## Screening crystals that contain calcium by volume per atom

We look for a crystal among 11 crystals that contain calcium whose volume per atom is 27.968 Å³, within 0.600 Å³. The volume per atom is calculated with PBEsol, using VASP 6.6.1, for one candidate after the other. The following table shows the known mean atomic mass of each candidate.

```
candidate      structure  mean atomic mass (u)
CaRu4Sb12           Im-3                112.09
Ca2FeClO3         P4/nmm                 31.35
CaZn3O4               Cm                 37.53
CaHg2As2          I4/mmm                118.22
KCaLuH6            P-6m2                 28.91
Ba2Ca2CdPd3O8     P4/mmm                 57.15
BaCa2Ti3O9          Cmmm                 33.67
SrCaSn2O6          I-42m                 46.11
SrCaMg4Bi4          P2/m                106.08
CaIn2Se4             I-4                 83.66
Ca2Ag2TeC          P-6m2                 72.58
```

The choice of candidate is guided by earlier results for crystals that contain calcium, in which a higher mean atomic mass mostly came with a larger volume per atom.

First, we calculate Ca2FeClO3. The result is 13.909 Å³. The value falls short of the target, so we go to a higher mean atomic mass. For SrCaMg4Bi4 (mean atomic mass 106.08 u), the result is 30.438 Å³. Too high. The next choice is CaIn2Se4, with a lower mean atomic mass of 83.66 u, and it yields 28.010 Å³. With a result this close to 27.968 Å³, this crystal is the answer, found after three runs.